The density of HfSiSnO6 (P2) was to be brought to 4.055 g/cm³, within 0.010 g/cm³, by choice of the pressure. The runs used PBEsol in VASP 6.6.1. The set of settings was fixed in advance at 0, 1.5, 3 and 4.5 GPa, so runs could be made at these values only.

The first run, at 0 GPa, gave 3.889 g/cm³. So far the value had been too low. It is known that pressure raises the density. On that basis 1.5 GPa was chosen next, and it gave 3.969 g/cm³.

From the last two runs, a linear estimate pointed to about 3.1 GPa. At 3 GPa, the nearest setting available, the result was 4.054 g/cm³. The result fell within the tolerance, and no further runs were needed.